At which pressure does the minimum direct gap of Li2Te (antifluorite) attain 4.07 eV, within a tolerance of 0.01 eV? This question is addressed by r2SCAN calculations in VASP. In the present work, only the settings 0, 0.5, 1 and 2 GPa were accessible to calculation.

At 0 GPa, the first result is 3.92 eV. A result that is too low at the outermost setting leaves only one direction open. The subsequent run therefore used 0.5 GPa, for which the value was 3.98 eV.

From a linear estimate through the last two points, the target is expected near 1.25 GPa. We therefore run at 1 GPa, the closest available setting, and obtain 4.07 eV. With this result inside the tolerance, the search is complete after three runs in total.